We look for the share of Al replaced by Ga that brings the Young's modulus of Al2O3 (R-3c) to 271.0 GPa, allowing a deviation of 7.0 GPa. The runs are r2SCAN calculations carried out in VASP. Here the available settings are 0, 25, 50, 75 and 100 %, and results exist for no others.

We begin at 75 % and obtain 304.0 GPa. This is too high, and with a single run it is not clear which way to go, so a second run is made at 50 %. It gives 340.1 GPa. On a straight line through the last two points, the target lies at about 98 %. The closest setting we can use is 100 %, and there the result is 266.4 GPa. Since this lies within the tolerance of the target value, we stop here, having made three runs in total.